Using PBEsol in Quantum ESPRESSO 7.5, we look for a crystal with a formation energy of −0.943 eV/atom, within 0.030 eV/atom, among 13 crystals that contain gallium. The candidates are calculated one by one. Earlier calculations give the volume per atom of each candidate, listed in the table below.

| candidate | structure | volume per atom (Å³) |
|---|---|---|
| YGa2N3 | I-4m2 | 13.3 |
| AlGaCO | P3m1 | 11.9 |
| Ga5InAs5P | P3m1 | 23.1 |
| AlGa3As3N | Pm | 19.3 |
| ScAl2Ga3As6 | P3m1 | 23.6 |
| AlGaIn2As4 | I-4 | 25.3 |
| AlGa2InP4 | P-4m2 | 21.4 |
| AlGa5As2N4 | P3m1 | 14.6 |
| YGaO3 | I4/mcm | 10.8 |
| GaAlN2 | R3m | 10.9 |
| GaCuO2 | P-6m2 | 11.3 |
| Al4GaP5 | Imm2 | 20.4 |
| Al2GaSbN4 | Pm | 12.5 |

To choose the next candidate, we use a trend seen in earlier results for crystals that contain gallium: those with a larger volume per atom mostly have a higher formation energy. Our first run is for AlGaIn2As4, which gives −0.282 eV/atom. Since we are above the target, we move to a smaller volume per atom and try Al4GaP5, with a volume per atom of 20.4 Å³. This gives −0.542 eV/atom. Drawing a straight line through the last two points, we expect the target at a volume per atom of about 12.8 Å³. We pick Al2GaSbN4, whose volume per atom of 12.5 Å³ is nearest, and get −0.562 eV/atom. The value is too high, so we choose YGaO3, which has a smaller volume per atom of 10.8 Å³. The calculation gives −2.705 eV/atom. A linear estimate gives a volume per atom of about 12.2 Å³ for the target. The nearest remaining candidate is AlGaCO (11.9 Å³), which gives −0.744 eV/atom. Fitting a straight line through the last two results, the target lies near a volume per atom of 11.8 Å³. So we try GaCuO2, with a volume per atom of 11.3 Å³, and obtain −0.934 eV/atom. This lies within the tolerance of the target, so we have found our crystal.